# Matching a set Fermi velocity among crystals that contain gallium

Goal: find which of 15 crystals that contain gallium has a Fermi velocity of 3.4 ×10⁵ m/s, within 0.5 ×10⁵ m/s. The Fermi velocity is calculated for one candidate at a time with WC in SIESTA. Known mean nearest-neighbour distance of the candidates, taken from earlier calculations:

| candidate | structure | mean nearest-neighbour distance (Å) |
|---|---|---|
| Al2Ga | CdI2 type | 2.8494 |
| GaAgO2 | P3m1 | 1.9471 |
| AlGaAu | half-Heusler | 2.6275 |
| Ga2Cu | CdI2 type | 2.5476 |
| GaCuO2 | R3m | 1.9118 |
| Ga2Pt | antifluorite | 2.5816 |
| GaIn2 | CdI2 type | 3.1616 |
| GaP | rock salt | 2.5605 |
| GaSn | NiAs type | 2.9109 |
| GaAuPdSb | P3m1 | 2.6698 |
| Ga2Au | antifluorite | 2.6598 |
| GaFe3 | Cu3Au type | 2.5580 |
| Ti2GaMo | P4/mmm | 2.7104 |
| TiGa | P4/mmm | 2.7827 |
| CsGaSeO | Pmm2 | 2.2978 |

Among crystals that contain gallium, a larger mean nearest-neighbour distance has mostly gone with a higher Fermi velocity in earlier results, so that guides which candidate to try.

The search begins with AlGaAu, whose Fermi velocity is 11.5 ×10⁵ m/s. Since the value is too high, GaAgO2 is tried next for its smaller mean nearest-neighbour distance of 1.9471 Å. It gives 1.3 ×10⁵ m/s. To raise the result, the next crystal has a larger mean nearest-neighbour distance: CsGaSeO, at 2.2978 Å. Its calculation gives 3.4 ×10⁵ m/s. Close enough to 3.4 ×10⁵ m/s, so this crystal is the one looked for.